The objective was a change in volume per atom of 1.884 %, within 0.200 %, from one of 13 silicon-doped crystals that contain nitrogen. Candidates were calculated one after another in VASP 6.6.1 with r2SCAN.

Earlier calculations had given the following values of distance to the site's neighbours for the candidates.

```
candidate,crystal structure,defect,mean distance to neighbours (Å)
Al5InN6,P3m1,"Si-doped, cell of 48 atoms",2.24
Ga5InN6,P3m1,"Si-doped, cell of 36 atoms",1.79
B6P5N,Cm,"Si-doped, cell of 48 atoms",1.83
InN,zinc blende,"Si-doped, cell of 32 atoms",1.80
AlGaIn2N4,I-4,"Si-doped, cell of 32 atoms",1.78
Al4SbAs2N,Pmm2,"Si-doped, cell of 32 atoms",2.38
YSc3AlN5,Cm,"Si-doped, cell of 30 atoms",2.53
In4PN3,P-43m,"Si-doped, cell of 32 atoms",2.46
Li5NCl2,R-3m,"Si-doped, cell of 32 atoms",2.40
AlBN2,P-4m2,"Si-doped, cell of 32 atoms",1.74
GaIn3N4,P3m1,"Si-doped, cell of 32 atoms",2.43
TiMoCN,P3m1,"Si-doped, cell of 32 atoms",2.39
Al2GaInN4,P-42m,"Si-doped, cell of 32 atoms",1.79
```

Previous results for silicon-doped crystals that contain nitrogen had shown that a larger distance to the site's neighbours was mostly accompanied by a larger change in volume per atom, and the next pick was based on this. A first calculation for Si-doped Al5InN6 returned 3.774 %. Too high. The next candidate, Si-doped B6P5N, had a smaller distance to the site's neighbours (1.83 Å) and gave 1.846 %. This crystal matched the requirement, and the search ended after two runs.